Which of 9 crystals that contain silicon has an effective hole mass of 1.57 mₑ, within 0.06 mₑ, is determined by calculating the effective hole mass for one candidate at a time with PBE in Quantum ESPRESSO 7.5. The crystal structures had been relaxed beforehand with PBEsol. Values of minimum direct gap from earlier calculations are available for all candidates. They are given below.

<table>
<tr><th>candidate</th><th>minimum direct gap (eV)</th></tr>
<tr><td>HfSiGe2O8 (Cmmm)</td><td>2.4</td></tr>
<tr><td>Si5SnC6 (P3m1)</td><td>2.4</td></tr>
<tr><td>Si2GeSnO8 (Cmm2)</td><td>2.5</td></tr>
<tr><td>Si4GeSn (Imm2)</td><td>0.3</td></tr>
<tr><td>SiGeSn2O8 (P2/m)</td><td>1.5</td></tr>
<tr><td>HfSi2SnO8 (Immm)</td><td>2.6</td></tr>
<tr><td>Si2Ge (P-3m1)</td><td>1.2</td></tr>
<tr><td>ZnSiN2 (R3m)</td><td>0.7</td></tr>
<tr><td>SiC (wurtzite)</td><td>4.0</td></tr>
</table>

Among crystals that contain silicon, a larger minimum direct gap has mostly gone with a larger effective hole mass in earlier results. The choice of candidate is guided by this. For Si2GeSnO8, the first candidate, an effective hole mass of 1.43 mₑ is obtained. With the result too low, HfSi2SnO8 is calculated next, as its minimum direct gap of 2.6 eV is larger. The value obtained is 1.61 mₑ. The target of 1.57 mₑ is met, so this is the crystal that was looked for.